**Adjusting the biaxial strain in the (001) plane to obtain a chosen mean nearest-neighbour distance for Mg4SiSnO8 (F-43m)**

To find out at which biaxial strain in the (001) plane the mean nearest-neighbour distance of Mg4SiSnO8 (F-43m) equals 1.8929 Å to within 0.0007 Å, a series of MACE-MPA-0 calculations was run in MACE. Only the settings -1.5, 0, +1.5 and +3 % were available for the runs.

The search begins at +3 %, where the result is 1.8953 Å.

Physics gives a clear hint here: stretching a crystal usually moves its atoms apart. With the value too high, the next setting to try was +1.5 %, and it produced 1.8931 Å. This meets the target of 1.8929 Å within the tolerance, which brought the search to an end.